Finding the biaxial strain in the (100) plane at which Si (Cmcm) reaches a target strain normal to the plane

We sought the biaxial strain in the (100) plane at which the strain normal to the plane of Si (Cmcm) reaches −0.6 %, within 0.1 %, using PBE calculations in CP2K. Within this study, runs can be made at -3, -1.5, +1.5 and +3 % and at no other setting.

At −3 %, the initial calculation yields 1.6 %. At this stage the result was too high. It is known that a crystal that is stretched in a plane usually gets thinner across it, so −1.5 % was chosen next, giving 0.7 %. A straight line through the last two runs reaches the target at about +0.7 %. The nearest available setting, +1.5 %, gives −0.6 %. No further settings were tried, as this value falls within the tolerance. The search thus required three runs.

Below, each run discussed in this section is listed in the sequence in which it was made.

```
strain (%)  normal strain (%)
−3                        1.6
−1.5                      0.7
1.5                      −0.6
```